### Controlling the lattice parameter c of Ge3N4 (P6_3/m) with the share of Ge replaced by Si: a worked exercise

Exercise: find the share of Ge replaced by Si for which the lattice parameter c of Ge3N4 (P6_3/m) equals 3.0331 Å to within 0.0090 Å. We use PET-OMat-S+D3(BJ), as implemented in UPET. The allowed settings are 0, 33.3, 66.7, 83.3 and 100 %, and no others.

A first calculation at 100 % yields 2.9085 Å. A first result below the target at the outermost setting leaves only one direction open. The search therefore turns to 83.3 % and finds 2.9389 Å.

We draw a straight line through the last two results. It meets the target near 32 %. We run at 33.3 %, the closest setting, and get 3.0298 Å. That is close enough to 3.0331 Å. No further run is needed.

The table below lists all runs described above. They appear in the order in which they were made.

<table>
<tr><th>share replaced (%)</th><th>c (Å)</th></tr>
<tr><td>100</td><td>2.9085</td></tr>
<tr><td>83.3</td><td>2.9389</td></tr>
<tr><td>33.3</td><td>3.0298</td></tr>
</table>